For NbInO4 (Cmmm), I searched for the biaxial strain in the (001) plane that brings the volume per atom to 11.97 Å³ ± 0.03 Å³. All runs used LDA in SIESTA 5.4.2. Calculations can be carried out at -1, 0, +1 and +2 % and at no other setting.

Starting point: +2 %, result 12.49 Å³.
So far the result is too high. It is known that stretching a crystal usually gives it more volume. On that basis I continued with 0 %, which gave 12.15 Å³.
From a straight line through the last two runs I expected the target near -1.1 %. The run at -1 %, the nearest setting, gave 11.99 Å³.
The result lies within the tolerance of the target, so no further runs are needed.